Among 11 films that contain chlorine, we look for one with an electron affinity of 5.235 eV ± 0.100 eV. Candidates are calculated one by one with HSE06 in Quantum ESPRESSO 7.5. The geometries come from a prior relaxation with PBEsol.

Each candidate's band gap, as found in earlier calculations, is given in the table.

```
candidate          crystal structure                    film  band gap (eV)
NaCl(110)                  rock salt                  11.9 Å            5.6
K2SCl2O5(010)                      –  11 Å, S at the surface            4.7
Ba2Cl3F(001)                       –   9 Å, F at the surface            6.0
LiAg2BrCl2(11-20)               P3m1                   5.8 Å            3.2
Ba2BrCl3(001)                      –  9 Å, Br at the surface            6.2
RbCl(001)                  rock salt                  16.4 Å            6.0
BaCl2(001)                         –  9 Å, Cl at the surface            6.5
KClO3(010)                         –  11 Å, O at the surface            6.9
Ba2ICl3(001)                       –   9 Å, I at the surface            5.5
Li2BrCl(11-20)                     –  8 Å, Cl at the surface            6.4
Rb2PdCl6(111)                  Fm-3m                  22.7 Å            2.4
```

Guide: among films that contain chlorine, earlier results link a larger band gap with a smaller electron affinity in most cases.

The first candidate is Li2BrCl(11-20). Its electron affinity comes out as 1.602 eV.

The result is below the target. A smaller band gap is needed, so Rb2PdCl6(111) (2.4 eV) comes next and gives 5.185 eV.

This is the crystal sought, and the search stops here after two runs.